The question is which share of In replaced by Ga gives ScIn3O6 (R3) a shear modulus of 66.25 GPa, within a tolerance of 0.40 GPa. Each step is a calculation with SevenNet-l3i5, carried out in SevenNet. Runs are available at 0, 33.3, 66.7 and 100 % and at no other settings.

A first calculation at 0 % yields 61.15 GPa.

Since the opening run was already at an extreme setting and fell short, the search could only move in one direction from there. It turned next to 66.7 %, which yields 65.99 GPa. With that, the target of 66.25 GPa is met within the tolerance, and two runs turned out to be enough.